To find where the mean nearest-neighbour distance of MoS2 (P6_3/mmc) comes to 2.3923 Å, within 0.0008 Å, we vary the biaxial strain in the (0001) plane and calculate each setting with LDA in GPAW 26.7.0. Each candidate setting must come from this list: 0, +0.75, +1.5 and +2.25 %.

A first calculation at 0 % yields 2.3772 Å. The value so far is too low. Since stretching a crystal usually moves its atoms apart, the next run moves to +0.75 %, which gives 2.3822 Å. A linear estimate from the last two results points to about +2.27 %. We run the closest setting, +2.25 %, and get 2.3928 Å. The value falls inside the tolerance around the target, which ends the search after three runs.